**Data on CaF2 (fluorite): share of Ca replaced by Mg and the resulting lattice parameter a**

At which share of Ca replaced by Mg does the lattice parameter a of CaF2 (fluorite) come to 5.405 Å, within 0.030 Å? Calculations with PBE in VASP 6.6.1 are used to answer this. Calculations are available only at the following settings: 0, 25, 50, 75 and 100 %.

At 50 %, the first run yields 5.264 Å.

This is too low, and one run does not show which way to move, so a second run is made at 25 %. It gives 5.393 Å. That is close enough to 5.405 Å, and no further runs are made. In total two runs were needed.